We search 8 crystals of the CdI2 type for one with a net spin moment per atom of 1.68 μB to within 0.03 μB. Candidates are calculated one after another using LDA in CP2K.

Earlier calculations provide the volume per atom for every candidate. These values are collected below.

```
candidate,volume per atom (Å³)
TiBr2,21.736
FeTe2,22.346
Al2Co,12.825
CoNi2,10.102
MnI2,31.089
VBr2,23.470
VTe2,23.755
VI2,29.856
```

The choice of the next candidate follows a tendency seen in earlier results for crystals of the CdI2 type, where a larger volume per atom mostly goes with a larger net spin moment per atom. We start with Al2Co, which gives 0.14 μB. Because this is too low, the search moves to MnI2, a crystal with a larger volume per atom of 31.089 Å³. Its result is 1.67 μB. No further crystals need to be examined, since this one meets the target within the tolerance.